The aim here is to find the biaxial strain in the (0001) plane that gives ZnGeN2 (R-3m) a volume per atom of 10.177 Å³, within 0.040 Å³. I ran the calculations with PBE in CP2K 2026.2. Runs can be done at -2.4, -1.2, 0, +1.2 and +2.4 % and at no other setting.

My first run was at −1.2 %. It gave 9.809 Å³.

The value so far is too low. Since stretching a crystal usually gives it more volume, I moved to +1.2 %, which gave 10.198 Å³.

Since this lies within the tolerance, no further runs were needed. The search took two runs in total.